# A crystal with a target maximum zone-centre phonon frequency without LO shift among crystals that contain titanium

Which of 15 crystals that contain titanium has a maximum zone-centre phonon frequency without LO shift of 722 cm⁻¹, within 20 cm⁻¹? I worked through them one at a time with MACE-MPA-0 calculations in MACE.

For each candidate, the volume per atom is known from earlier calculations and is shown below.

```json
[
  {"candidate": "Ti6GaPb", "structure": "Pm-3", "volume per atom (Å³)": 17.4},
  {"candidate": "Ba3Ti2NbO9", "structure": "Cmmm", "volume per atom (Å³)": 13.6},
  {"candidate": "TiAl2Ru3", "structure": "P-3m1", "volume per atom (Å³)": 14.0},
  {"candidate": "Ti3CoPd2Ge3", "structure": "Amm2", "volume per atom (Å³)": 15.1},
  {"candidate": "TiRu6Si3Ge3", "structure": "P3m1", "volume per atom (Å³)": 14.9},
  {"candidate": "Hf2Ti2NbN5", "structure": "Cm", "volume per atom (Å³)": 10.8},
  {"candidate": "SrTi2SnO6", "structure": "Fm-3m", "volume per atom (Å³)": 12.3},
  {"candidate": "MgTiS3", "structure": "P1", "volume per atom (Å³)": 20.2},
  {"candidate": "Zr4Ti3TaSi8", "structure": "Pm", "volume per atom (Å³)": 16.3},
  {"candidate": "TiGaNiCu", "structure": "P4mm", "volume per atom (Å³)": 13.5},
  {"candidate": "ZrTi2Pb3O9", "structure": "P4mm", "volume per atom (Å³)": 14.7},
  {"candidate": "Sc2TiAlO6", "structure": "P4/mmm", "volume per atom (Å³)": 10.7},
  {"candidate": "LuTiSi", "structure": "P4/nmm", "volume per atom (Å³)": 19.3},
  {"candidate": "Ti2VC2", "structure": "P6_3/mmc", "volume per atom (Å³)": 11.8},
  {"candidate": "ZrTi2NbO8", "structure": "I-4m2", "volume per atom (Å³)": 12.3}
]
```

I chose the next candidate using a trend from earlier results: for crystals that contain titanium, a larger volume per atom mostly means a lower maximum zone-centre phonon frequency without LO shift. For Hf2Ti2NbN5, my first candidate, the maximum zone-centre phonon frequency without LO shift is 554 cm⁻¹. The value is too low, so Sc2TiAlO6 is tried next for its smaller volume per atom of 10.7 Å³. It gives 734 cm⁻¹. So this crystal is the answer, after two runs.